# On the pressure at which CdS (zinc blende) attains a set volume per atom

The pressure is to be found at which CdS (zinc blende) has a volume per atom of 25.08 Å³, within 0.20 Å³. Calculations are done with PBE in CP2K. The available settings are limited to 0, 2, 4 and 6 GPa.

A first run at 6 GPa gives 24.01 Å³. The value so far is too low. Since pressure lowers the volume per atom, 2 GPa was run next. It gave 25.40 Å³. The target is enclosed by the runs at 2 GPa and 6 GPa, so 4 GPa is run next and gives 24.65 Å³. The search ends without a match. Between 2 GPa and 4 GPa, which are adjacent settings, the target of 25.08 Å³ is crossed, but neither result is within the tolerance. Closest: 2 GPa, giving 25.40 Å³. By linear interpolation, the target would be reached at about 2.9 GPa.